# Search among crystals with the zinc-blende structure for a target band gap

We look for a crystal among 15 crystals with the zinc-blende structure with a band gap of 0.55 eV, to within 0.08 eV. Each run covers one candidate, with PBE+D3(BJ) in Quantum ESPRESSO. Before these calculations, all structures had been relaxed with PBE. The mean atomic mass is available for all candidates:

```
candidate	mean atomic mass (u)
InP	73
ZnS	49
InSb	118
GePb	140
SiC	20
GaN	42
CdO	64
InN	64
AlN	20
AgI	117
GaSb	96
InAs	95
AgCl	72
AlP	29
NaS	28
```

Among crystals with the zinc-blende structure, a higher mean atomic mass has mostly gone with a smaller band gap in earlier results, and the choice follows this.

1. Starting with AlP, we obtain a band gap of 1.62 eV.
2. The result is above the target, so the next candidate has a higher mean atomic mass. AgCl, at 72 u, gives 1.29 eV.
3. Too high. We move to a higher mean atomic mass and take GaSb (96 u), which gives 0.00 eV.
4. A straight line through the last two results puts the target at a mean atomic mass of about 86 u. Of the remaining candidates, InAs comes nearest (95 u) and gives 0.00 eV.
5. Too low. We move to a lower mean atomic mass and take InP (73 u), which gives 0.44 eV.

The search has ended without a match. The results so far and the search rule put the wanted mean atomic mass between 72 u and 73 u, but no untried candidate falls in that range. The closest result came from InP, with 0.44 eV.